To find the biaxial strain in the (001) plane at which LaH2 (fluorite) has a volume per atom of 15.118 Å³ (within 0.010 Å³), I did a series of PET-MAD-S 1.6 runs with UPET 0.3.1. We can run at -1.5, -1, -0.5 and 0 %, but not at anything in between or beyond those.

At -1 %, the starting point, the result was 15.042 Å³. Because stretching a crystal usually gives it more volume, a value that is too low tells you which side of the range to search. I therefore went to -0.5 % and got 15.124 Å³. That falls within the tolerance, so no further runs were needed.